In this exercise we ask at which biaxial strain in the (001) plane the volume per atom of TiO2 (rutile) reaches 11.04 Å³, within 0.02 Å³. We answer it with PBE calculations in VASP. For this exercise, a calculation can be done at 0, +0.75, +1.5 and +2.25 %, but not in between or beyond these values.

At +0.75 %, the first calculation gives 10.79 Å³. So far the result is too low. Here it helps that stretching a crystal usually gives it more volume. Following that, we move to +1.5 %, which gives 10.91 Å³. From the last two results, a straight line suggests about +2.31 %. So we try +2.25 %, the nearest available setting. The result is 11.03 Å³. This meets the target of 11.04 Å³ within the tolerance, which took three runs in all.